The aim here is to find the biaxial strain in the (100) plane at which CoNi3Si8 (C2/m) has a volume per atom of 12.90 Å³, within 0.04 Å³. The calculations use vdW-DF-C09 in SIESTA. Runs exist for -2, -1, 0, +1 and +2 % and for no other settings.

A first calculation at 0 % comes out at 13.10 Å³. So far the result is too high. We know that stretching a crystal usually gives it more volume, so the search moves to -2 %. That run gives 12.75 Å³.

Drawing a straight line through the last two results puts the target near -1.1 %. The nearest setting we can use is -1 %, with a result of 12.92 Å³. That counts as a match for the target, and the search ends here after three runs.